A crystal with a formation energy of −0.257 eV/atom, within 0.050 eV/atom, is sought among 13 crystals of four elements. One candidate at a time is calculated with PBEsol in SIESTA 5.4.2. Previous calculations give the mean nearest-neighbour distance of all candidates. They are shown in the following table.

| candidate | mean nearest-neighbour distance (Å) |
|---|---|
| HfTiZnPd (P4/mmm) | 2.7441 |
| CaCuPbO4 (I4mm) | 2.0332 |
| AlGa2As2P (Imm2) | 2.4088 |
| MgZn2CdO4 (Amm2) | 1.9890 |
| BeCdTeSe (P3m1) | 2.4706 |
| AlFeAs2S6 (R3m) | 2.2909 |
| CdHgTeS (P4/mmm) | 2.8501 |
| LuAl2GaO6 (P4/mmm) | 1.9759 |
| Zn3CdSe2S2 (R3m) | 2.3981 |
| HfTiTaAl9 (Fmm2) | 2.7025 |
| Na3Li3CdBr8 (C2/m) | 2.8080 |
| Mg3Si2GeN6 (P31m) | 1.8132 |
| Hf4Ti2C3N3 (Pm) | 2.1972 |

The choice of candidates is guided by earlier results for crystals of four elements. In these, the formation energy is mostly higher when the mean nearest-neighbour distance is larger. Starting with Zn3CdSe2S2, the result is −0.661 eV/atom. Since the value is too low, BeCdTeSe is taken next for its larger mean nearest-neighbour distance of 2.4706 Å. The result is −0.239 eV/atom. The crystal therefore meets the target. No further candidates were examined.